I am looking for a crystal among 11 crystals that contain arsenic whose maximum zone-centre phonon frequency without LO shift is 399 cm⁻¹, within 10 cm⁻¹. Each candidate is calculated in turn with PET-MAD-S 1.6 in UPET. The following table shows the volume per atom of the candidates, as obtained in earlier calculations.

```
candidate           volume per atom (Å³)
InBAsP (Pmm2)                      18.92
Al4GaAs5 (I-4)                     22.91
Si2As2O (Cmc2_1)                   20.36
ZrAs (rock salt)                   20.41
In8AsN7 (Cm)                       16.82
Ga2In2AsN3 (Pmm2)                  15.87
Al4Ga3As6P (Cm)                    22.50
AlGa2In3As6 (P3m1)                 25.62
CdSiAs2 (I-42d)                    23.97
GaIn3As2N2 (Pmm2)                  20.04
BaLiAs (P-6m2)                     27.26
```

The choice is guided by earlier results for crystals that contain arsenic. In these, crystals with a larger volume per atom mostly have a lower maximum zone-centre phonon frequency without LO shift.

1. The calculation for Ga2In2AsN3, the first candidate, gives 548 cm⁻¹.
2. Too high, so I pick InBAsP, whose volume per atom is larger at 18.92 Å³. Its result is 619 cm⁻¹.
3. InBAsP does not follow the rule of thumb: its result moved away from the target. So volume per atom is not the whole story. The search goes on. Since the value is too high, a larger volume per atom is needed. Al4GaAs5 has 22.91 Å³ and gives 354 cm⁻¹.
4. The last two results, on a straight line, call for a volume per atom near 22.23 Å³. Al4Ga3As6P comes closest with 22.50 Å³ and gives 406 cm⁻¹.

This is the crystal that was looked for, so the search ends here.